Finding the biaxial strain in the (001) plane that gives Nb4AsP3 (C2) a chosen volume per atom

Aim of this experiment: find the biaxial strain in the (001) plane that brings the volume per atom of Nb4AsP3 (C2) to 18.009 Å³ (tolerance 0.030 Å³). Method: BLYP, as implemented in SIESTA 5.4.2. In this protocol, the allowed settings are fixed to 0, +0.8, +1.6 and +2.4 %. Intermediate settings cannot be run.

Run 1 is made at 0 %. Result: 17.361 Å³.

Known from physics: stretching a crystal usually gives it more volume. With the current value too low, the search moves to +1.6 % and obtains 17.794 Å³.

From a linear estimate through the two most recent runs, the target should lie at about +2.39 %. The next run is at +2.4 %, the nearest available setting, and gives 18.012 Å³.

The result is within the tolerance, which completes the search. In total we made three runs.